### A crystal with a set density among crystals that contain phosphorus

Search among 11 crystals that contain phosphorus for a density of 3.37 g/cm³ within 0.09 g/cm³, calculating one candidate at a time with RPBE+D3 in GPAW. Candidates and their known mean atomic mass:

| candidate | mean atomic mass (u) |
|---|---|
| GaP (rock salt) | 50 |
| InP (R-3m) | 73 |
| InP (zinc blende) | 73 |
| BP (R-3m) | 21 |
| GaP (R-3m) | 50 |
| B6P (R-3m) | 14 |
| NaSrIn3P4 (P-43m) | 64 |
| AlP (R-3m) | 29 |
| BaNaIn3P4 (P-43m) | 70 |
| Mg2PCl (P3m1) | 29 |
| AlGa2BP4 (Pm) | 38 |

Among crystals that contain phosphorus, a higher mean atomic mass has mostly gone with a higher density in earlier results. The choice follows this.

Run 1 is Mg2PCl, with density at 2.21 g/cm³.

The value lies below the target, and a candidate with a higher mean atomic mass is taken: GaP (rock salt) (50 u), which gives 4.87 g/cm³.

By a straight line through the last two points, the target lies near 38 u in mean atomic mass. AlGa2BP4 (38 u) is nearest and gives 3.40 g/cm³.

It is within tolerance, so this is the crystal sought.